# What biaxial strain in the (001) plane brings Hf2Au (I4/mmm) to the wanted density

The task is to find the biaxial strain in the (001) plane at which Hf2Au (I4/mmm) has a density of 14.688 g/cm³, to within 0.020 g/cm³. The density is calculated with PET-OMat-S in UPET 0.3.1. Only the settings 0, +1.5, +3 and +4.5 % are available for the runs, so the answer has to be one of these.

Starting at +4.5 %, we obtain 14.576 g/cm³. The value so far is too low. Since stretching a crystal usually lowers its density, the next setting to try is +3 %, which gives 14.685 g/cm³. Since this value lies within the tolerance, no further run is needed.